### Which of the crystals that contain selenium has the wanted band gap

Calculations with LDA in CP2K are used to find which of 15 crystals that contain selenium reaches a band gap of 0.361 eV, within 0.070 eV. We go through the candidates one by one. We start from values found in earlier calculations. The following table gives the mean nearest-neighbour distance for each candidate.

| candidate | structure | mean nearest-neighbour distance (Å) |
|---|---|---|
| GeBi2Te2Se2 | R-3m | 2.889 |
| ZrSe2 | Pca2_1 | 2.615 |
| ZnSeO4 | I4_1/a | 1.723 |
| MgAg2GeSe4 | I-4 | 2.447 |
| TiMoTe2Se2 | Pm | 2.578 |
| Sc2AlGaSe6 | R3 | 2.552 |
| Ge2SnSe3 | P3m1 | 2.710 |
| GeSeS | I2_12_12_1 | 2.260 |
| Cd4SeS3 | Pm-3m | 2.720 |
| TiSnSeS3 | P3m1 | 2.489 |
| GaAg2BSe2S2 | C2 | 2.144 |
| Hg4Se3S | Cm | 2.582 |
| Mg4Te3Se | Pmm2 | 2.675 |
| ZnSe | P6_3mc | 2.419 |
| GaInTeSe2 | R3m | 2.700 |

Earlier results for crystals that contain selenium show that those with a larger mean nearest-neighbour distance mostly have a smaller band gap. We use this to guide the choice.

The first candidate is GaInTeSe2, which gives 0.000 eV.

The value is below the target. We therefore choose Sc2AlGaSe6, which has a smaller mean nearest-neighbour distance of 2.552 Å, and obtain 0.673 eV.

Drawing a straight line through the last two results, we expect the target near a mean nearest-neighbour distance of 2.621 Å. The closest remaining candidate is ZrSe2 at 2.615 Å, and it gives 0.426 eV.

The result lies within the tolerance, so we have found the crystal we wanted after three runs.